**Which strain along [001] under uniaxial stress brings NaTaO3 (cubic perovskite) to the target density?**

The aim is to find the strain along [001] under uniaxial stress at which NaTaO3 (cubic perovskite) reaches a density of 6.674 g/cm³, to within 0.010 g/cm³. We use SevenNet-0+D3(BJ) calculations, run in SevenNet 0.13.0. The settings we can compute are limited to -3, -1.5, 0, +1.5 and +3 %.

At 0 %, the first run gives 6.715 g/cm³. The value so far is too high. Since stretching a crystal usually lowers its density, the next setting to try is +3 %, which gave 6.578 g/cm³.

A linear estimate based on the last two runs gives about +0.9 %. The closest available choice is +1.5 %, which yields 6.646 g/cm³. Neither 0 % nor +1.5 % gets within the tolerance of the target, although 6.674 g/cm³ sits between their results and the two settings are neighbours. The closer result belongs to +1.5 %, at 6.646 g/cm³. Drawing a straight line between the two results, the target would be reached at about +0.9 %.

For reference, here are all the runs described above, in the order we made them.

```
strain (%)  density (g/cm³)
0                     6.715
3                     6.578
1.5                   6.646
```